For ZrTi6N7 (R-3m), I searched for the pressure that gives a lattice parameter c of 51.3987 Å within 0.0600 Å, using calculations with PET-OMAD-S in UPET. The settings available to me were 0, 5, 10 and 20 GPa, and no others.

My first run, at 0 GPa, gave 51.7236 Å. The value so far was too high. Since pressure usually shortens the lattice parameters, I moved to 5 GPa, which gave 51.3982 Å. The result is within the tolerance, which ended the search after two runs. From an interpolation between the runs, 51.3987 Å itself would be reached at about 4.99 GPa.